## Which pressure gives Mg2ZnCdO4 (R3m) the mean nearest-neighbour distance we want?

The task is to find the pressure at which Mg2ZnCdO4 (R3m) has a mean nearest-neighbour distance of 2.1517 Å, within 0.0010 Å, using WC calculations in SIESTA. The search is confined to 0, 1.5, 3 and 4.5 GPa, as these are the only settings at which runs can be made.

The search opens at 0 GPa, with a result of 2.1561 Å. It is well established that pressure usually brings the atoms closer together. Given that the current value is too high, 1.5 GPa is the natural next choice, and it yields 2.1487 Å. The two neighbouring settings 0 GPa and 1.5 GPa straddle the target of 2.1517 Å, but neither result is close enough to count. The smaller miss belongs to 1.5 GPa, with 2.1487 Å. Joining the two results with a straight line puts the target at about 0.9 GPa.